Among 13 crystals of space group R-3c, one with a volume per atom of 14.1 Å³ within 0.2 Å³ is sought. PBE+U calculations in VASP treat one candidate at a time.

The candidates and their mean atomic masses, known in advance:

```
candidate,mean atomic mass (u)
Sr3GdRhO6,56
Ba3LaNiO6,64
Ca3FeCoO6,30
Ba3GdInS6,80
CaMn3PtO6,45
Ba3ScNiO6,56
Sr4MnO6,46
Ca3LiVO6,25
BaMnB2O6,31
SrHfCo2O6,48
Ba3YNiO6,60
Ba3NiRhO6,61
NaSr3VO6,39
```

Earlier results for crystals of space group R-3c show that those with a higher mean atomic mass mostly have a larger volume per atom. This trend guides the choice of candidates, and it applies only to crystals of space group R-3c.

BaMnB2O6 comes first and gives 12.2 Å³. The result falls short of the target. Next is NaSr3VO6, whose mean atomic mass is higher at 39 u, and it gives 14.1 Å³. This crystal is the one sought, and the search ends after two runs.